### Search for the strain along [100] under uniaxial stress that gives InBi (Immm) a target Fermi velocity

At which strain along [100] under uniaxial stress does InBi (Immm) have a Fermi velocity of 11.480 ×10⁵ m/s? A deviation of up to 0.010 ×10⁵ m/s is accepted. The search uses PBEsol calculations run in VASP. Only the settings -1, -0.5, 0, +0.5 and +1 % are available for runs.

The search starts at 0 %. The result is 11.528 ×10⁵ m/s. This value is too high. One run does not show which way to go. A second run is therefore made at −0.5 %. It gives 11.585 ×10⁵ m/s. A linear estimate from the last two runs gives about +0.42 %. The closest setting available is +0.5 %. The run there gives 11.485 ×10⁵ m/s. This value is within the tolerance around the target of 11.480 ×10⁵ m/s. The search is complete after three runs.